Screening crystals that contain magnesium by effective electron mass

One at a time, 8 crystals that contain magnesium are calculated with PBE+D3(BJ) in VASP 6.6.1 until one has an effective electron mass of 0.08 mₑ, within 0.01 mₑ. Before these calculations, each structure was relaxed using PBE.

From earlier calculations, the candidates have the following values of band gap.

| candidate | structure | band gap (eV) |
|---|---|---|
| Mg4ZnO5 | I4/m | 3.105 |
| SrLi8MgB4O12 | P2/m | 4.564 |
| MgZn4S5 | R3m | 2.152 |
| Mg4CdO5 | I4/m | 2.272 |
| MgGeAsP | I2_12_12_1 | 1.048 |
| Mg2Ge2AsP3 | C2 | 1.306 |
| MgZnIn4O8 | F-43m | 1.508 |
| Mg2Ge2As3P | C2 | 0.782 |

Earlier results suggest a rule for crystals that contain magnesium. Those with a larger band gap mostly show a larger effective electron mass, and the next candidate is picked accordingly.

For MgZnIn4O8, the first candidate, the effective electron mass is 0.20 mₑ.

Too high. The next candidate should have a smaller band gap, so Mg2Ge2As3P (0.782 eV) is tried. It gives 0.08 mₑ.

This is the crystal that was looked for, so the search ends here.